## Adjusting biaxial strain in the (0001) plane to reach a chosen density in GaAlP2 (P3m1)

The density of GaAlP2 (P3m1) should come to 3.096 g/cm³ (tolerance 0.009 g/cm³). The biaxial strain in the (0001) plane is varied, and each setting is calculated with GFN1-xTB in tblite. We can set up runs at -2, -1, 0, +1 and +2 % and at no other setting.

Run 1, at 0 %, yields 3.005 g/cm³. Stretching a crystal usually lowers its density. With the value too low, that points to -1 % as the next setting. Result: 3.053 g/cm³. Drawing a straight line through the two latest results points to roughly -1.9 %. At -2 %, the nearest setting, the value is 3.100 g/cm³. That meets the target: -2 %, with 3.100 g/cm³, after three runs.